Matching a target effective hole mass within a set of crystals that contain hydrogen

The question is which of 10 crystals that contain hydrogen reaches an effective hole mass of 1.28 mₑ within 0.10 mₑ. Calculations with HSE06+D3(BJ) in the unnamed code address one candidate at a time. Before these calculations, all structures had been relaxed with r2SCAN+D3(BJ). For each candidate, the band gap is already available from earlier calculations. Values are listed below.

```
candidate       structure  band gap (eV)
H3Se2C4NO             P-1            1.3
SnH20Se2C8Cl4      P2_1/c            3.7
H2Se6C7               P-1            1.7
CdH6C2             P2_1/c            4.9
H2C9S2I2N2            P-1            2.1
H3C4S2NO              P-1            1.8
ZnH6C2             P2_1/c            5.5
H8C16S3        P2_12_12_1            3.6
H2C7O6                P-1            3.1
TeH8C13              P2/c            2.8
```

Guide for the choice: in earlier results on crystals that contain hydrogen, those with a larger band gap mostly had a larger effective hole mass.

The first candidate is ZnH6C2, with an effective hole mass of 1.74 mₑ. Above target. CdH6C2, whose band gap is smaller at 4.9 eV, gives 1.32 mₑ. This crystal matches the target of 1.28 mₑ. The search ends after two runs.